At what strain along [11-20] under uniaxial stress does the band gap of LaAlO3 (R-3c) come to 4.04 eV, within 0.01 eV? Calculations with PBE in VASP will settle this. The structures used here were not relaxed with the same method. They had been relaxed earlier with PBEsol. The calculations are limited to a fixed set of settings, namely 0, +0.75, +1.5 and +2.25 %, and no values in between are available.

We begin at +2.25 % and obtain 3.74 eV. The first run used a setting at one end of the available range, and its value came out too low. Only settings on one side remain, so the next run uses +1.5 %. It gives 3.78 eV. Since the change went the right way but not far enough, the next run is at +0.75 %. It gives 3.81 eV. The last step went the right way but not far enough, so we go on to 0 %. This gives 4.03 eV. This is within the tolerance, and the search is complete after four runs.

The table below lists every run described above, in the order in which they were made.

| strain (%) | band gap (eV) |
|---|---|
| 2.25 | 3.74 |
| 1.5 | 3.78 |
| 0.75 | 3.81 |
| 0 | 4.03 |